Selection of crystals that contain bromine by effective hole mass

The aim is to identify, among 11 crystals that contain bromine, a crystal whose effective hole mass is 1.398 mₑ within 0.060 mₑ. Calculations with LAK in VASP are performed on one candidate at a time.

The table below lists the band gap of every candidate, taken from earlier calculations.

| candidate | band gap (eV) |
|---|---|
| Cs4GePb3Br12 (Im-3m) | 2.021 |
| MgBrF (P6_3/mmc) | 4.639 |
| CsSrBr3 (Pnma) | 5.077 |
| K2IBr (P4/mmm) | 4.624 |
| KHBr2 (I4/mcm) | 5.269 |
| Cs4SnPb3Br12 (Im-3m) | 1.949 |
| Sr2CaAsBr3 (P4/mmm) | 1.913 |
| CsBaBr3 (Pnma) | 4.899 |
| SrCa2AsBr3 (P4/mmm) | 1.861 |
| Sr3AsBr3 (Pm-3m) | 1.956 |
| CsRbSn2Br6 (P4/mmm) | 1.045 |

Among crystals that contain bromine, previous calculations indicate that a larger band gap generally accompanies a larger effective hole mass. The search is directed accordingly.

1. Starting with Cs4SnPb3Br12, the calculated effective hole mass amounts to 0.182 mₑ.
2. Since the value falls short of the target, the search turns to a crystal with a larger band gap, namely CsSrBr3 (5.077 eV). The result is 1.433 mₑ.

The value lies within the tolerance of the target, and the crystal sought has been identified after two runs.